# The biaxial strain in the (001) plane required for a prescribed Fermi velocity in TiSi (Cmmm)

For TiSi (Cmmm), I determine with LDA calculations in VASP 6.6.1 the biaxial strain in the (001) plane at which the Fermi velocity comes to 4.576 ×10⁵ m/s within 0.020 ×10⁵ m/s. Calculations were feasible at -1.5, 0, +1.5 and +3 % and at no other setting.

A first calculation at 0 % results in 4.521 ×10⁵ m/s. The value lies below the target. With only one point I cannot tell the direction, so I try +1.5 % next and obtain 4.365 ×10⁵ m/s.

Since the last step went the wrong way, I run at -1.5 % on the other side and find 4.589 ×10⁵ m/s. This matches the target of 4.576 ×10⁵ m/s within the tolerance, so I stopped the search after three runs. Between the runs, interpolation gives about -1.21 % as the setting for exactly 4.576 ×10⁵ m/s.